The aim here is to find the biaxial strain in the (001) plane at which TaCrN2 (P4/mmm) has a volume per atom of 10.59 Å³, within 0.04 Å³. The volume per atom was calculated with optB86b-vdW in VASP. Runs could be performed only at 0, +1.5, +3 and +4.5 %.

A first run at +3 % gives 10.35 Å³. At this point the value is too low. It is known that stretching a crystal usually gives it more volume. Following this, we chose +4.5 %, which gives 10.61 Å³. That result lies within the tolerance, so the search stops after two runs. Between the runs, an interpolated estimate for exactly 10.59 Å³ is about +4.38 %.